We search 11 films with (100) faces for an ionisation energy of 4.0 eV, within 0.1 eV, calculating one candidate at a time with PBE in GPAW 26.7.0.

For each candidate, the band gap from earlier calculations is given in the table.

```
candidate        crystal structure                    film  band gap (eV)
BaZnPF(100)                 P4/nmm                   8.3 Å          1.195
TiBrCl(100)                 P4/nmm                   4.6 Å          0.297
YCrO3(100)                    Pnma                  11.2 Å          0.580
Li3AgBrCl3(100)               I4mm                   7.8 Å          2.755
Si2GeN4(100)                P2_1/m                  13.5 Å          0.973
MgCd4Te5(100)                 Imm2                   9.3 Å          1.574
Hf2SO3(100)                      –  10 Å, S at the surface          1.522
CuAgAs2Te2(100)             Pmn2_1                   6.5 Å          0.692
SiO2(100)                     P2_1                  13.1 Å          1.586
GaInSbAs(100)                 Pmm2                  15.3 Å          0.303
CuAgAs2S2(100)              Pmn2_1                   5.8 Å          1.078
```

Earlier results for films with (100) faces show that those with a larger band gap mostly have a higher ionisation energy. This trend guides the choice of candidates. A first calculation for Li3AgBrCl3(100) gives 5.9 eV. The value is too high, so we turn to SiO2(100), whose band gap is smaller at 1.586 eV. Its result is 6.5 eV. Contrary to the rule of thumb, SiO2(100) lies further from the target. The band gap alone does not decide the result, and the search goes on. Being above the target, this calls for a smaller band gap. TiBrCl(100), at 0.297 eV, gives 3.5 eV. From a straight line through the two latest results, the target corresponds to a band gap of roughly 0.512 eV. Among the remaining crystals, YCrO3(100) (0.580 eV) is closest. Its result is 4.0 eV. The crystal matches the target value 4.0 eV within the tolerance, which ends the search.